Finding the biaxial strain in the (001) plane that gives FeSe (Cmme) a chosen mean nearest-neighbour distance

For FeSe (Cmme), we look for the biaxial strain in the (001) plane that gives a mean nearest-neighbour distance of 2.338 Å, to within 0.001 Å. Each run is a rev-vdW-DF2 calculation in VASP. We can carry out runs at -1.2, 0, +1.2 and +2.4 % and at no other settings.

At +1.2 %, the starting point, the result is 2.333 Å. So far the value is too low. Physics gives a clear hint here: stretching a crystal usually moves its atoms apart. Following that hint, we move to +2.4 % and obtain 2.338 Å. The search is finished, since this value is close enough to 2.338 Å. It took two runs.